The aim was to find the pressure at which the volume per atom of YAs (rock salt) reached 22.93 Å³, within 0.06 Å³. Calculations with PET-OMAD-S in UPET were used to answer this. The set of settings at which runs could be made was restricted to 0, 1.5, 3 and 4.5 GPa.

A first calculation was made at 0 GPa. The result was 23.76 Å³. At this point the result was too high. It is known that pressure lowers the volume per atom. The search therefore moved to 1.5 GPa, which gave 23.35 Å³. A linear estimate from the last two runs put the target at about 3.0 GPa, so the next run was made at the nearest available setting, 3 GPa. It gave 22.95 Å³. The tolerance was met at this point, and the search ended.